# Screening crystals that contain tantalum for a target density of states near the Fermi level

Among 14 crystals that contain tantalum, I look for one with a density of states near the Fermi level of 0.81 states/eV per atom, within 0.03 states/eV per atom, calculating one candidate at a time with PBE in VASP.

We already have the mean nearest-neighbour distance for every candidate from earlier calculations. They are:

| candidate | structure | mean nearest-neighbour distance (Å) |
|---|---|---|
| Ta2VMoP4 | Pm | 2.45 |
| TaAl2 | fluorite | 2.71 |
| Ta3NbC4 | Pmmm | 2.23 |
| HfTaSi2 | Pmmm | 2.66 |
| TaZnSb2 | R3m | 2.67 |
| Zr2TaAlW4 | P4/mmm | 2.82 |
| TaNbAsP | Cm | 2.56 |
| Ta2GeSn | P3m1 | 2.76 |
| ZrTaNbSe6 | P3m1 | 2.68 |
| Ta2NbC3 | P-3m1 | 2.23 |
| TaNb2C3 | P-6m2 | 2.27 |
| Li2Ta2P3Cl3 | Amm2 | 2.53 |
| Ta3NbP4 | Pm | 2.50 |
| Ta2Nb2VC5 | Imm2 | 2.19 |

Earlier results for crystals that contain tantalum show that those with a larger mean nearest-neighbour distance mostly have a higher density of states near the Fermi level, and I use that to guide the choice. For TaAl2, the first candidate, the density of states near the Fermi level comes out at 1.07 states/eV per atom. Too high, so I move to a smaller mean nearest-neighbour distance. TaNbAsP has 2.56 Å and comes out at 0.16 states/eV per atom. A linear estimate places the target at a mean nearest-neighbour distance near 2.67 Å. Among the remaining crystals, TaZnSb2 with 2.67 Å is closest. It gives 0.81 states/eV per atom. This lies within the tolerance, so the search ends with this crystal after three runs.